## Which of the films that contain cadmium has the band gap we want

Out of 9 films that contain cadmium, which one has a band gap of 2.019 eV, within 0.090 eV? We calculate band gap one candidate at a time with PBE in SIESTA.

From earlier calculations we already know the mean nearest-neighbour distance for every candidate. The table lists them.

| candidate | crystal structure | film | mean nearest-neighbour distance (Å) |
|---|---|---|---|
| ZnCdSeS(11-20) | P3m1 | 6.2 Å | 2.414 |
| Mg15Cd2Ag3(0001) | – | 12 Å, Cd at the surface | 3.025 |
| BaCd2As2(10-11) | P-3m1 | 3.5 Å | 2.833 |
| Cd2PCl(11-20) | P3m1 | 4.3 Å | 2.499 |
| ScCd3(0001) | – | 7 Å, Cd at the surface | 3.081 |
| ZnCd(11-20) | – | 9 Å, Cd at the surface | 2.720 |
| CdF2(111) | fluorite | 15.9 Å | 2.378 |
| ScInCdO4(11-20) | R3m | 8.7 Å | 2.107 |
| Zn3Cd2Ag(11-20) | – | 9 Å, Ag at the surface | 2.688 |

Here's a helpful pattern: among films that contain cadmium, the mean nearest-neighbour distance and the band gap tend to move in opposite directions. A larger mean nearest-neighbour distance mostly means a smaller band gap. We start with ScCd3(0001), and its band gap comes out at 0.000 eV. Since the result is below the target, we pick Cd2PCl(11-20) with its smaller mean nearest-neighbour distance of 2.499 Å. That gives 2.018 eV. So the search stops here: this crystal is the one, found after two runs.